Li2TaNbO6 (R3): density against biaxial strain in the (0001) plane

Calculations with PET-OMat-S+D3(BJ) in UPET are used to find a suitable biaxial strain in the (0001) plane for Li2TaNbO6 (R3). The target is a density of 5.85 g/cm³. The tolerance is 0.01 g/cm³. Only the settings -1.5, -1, -0.5 and 0 % are available for runs.

Run one uses 0 %. It yields 5.72 g/cm³. The current value is too low. It is known that stretching a crystal usually lowers its density. The search therefore moves to -1 %, which gives 5.81 g/cm³. The linear estimate through the two latest points is -1.44 %. Rounded to an available setting, this is -1.5 %. The calculation there gives 5.85 g/cm³. The target of 5.85 g/cm³ is met at -1.5 %, with 5.85 g/cm³.

Each run of the workflow has one row in the table below. The rows keep the order of the runs.

```
strain (%)  density (g/cm³)
0                      5.72
-1                     5.81
-1.5                   5.85
```